Finding the pressure that gives AlInP2 (R3m) a chosen minimum direct gap

At which pressure does the minimum direct gap of AlInP2 (R3m) come to 1.501 eV, within 0.007 eV? We answer this with LDA calculations in Elk. All structures had been relaxed with PBEsol before this step. We can run the calculation at 0, 0.5, 1 and 2 GPa, and at no other setting.

At 0 GPa, the first run yields 1.426 eV. An extreme setting was tried first. The value there is too low. Only one direction is left open. Setting 1 GPa is run next. It yields 1.502 eV. This is close enough. The search is complete after two runs. For exactly 1.501 eV, interpolation gives a setting of about 0.987 GPa.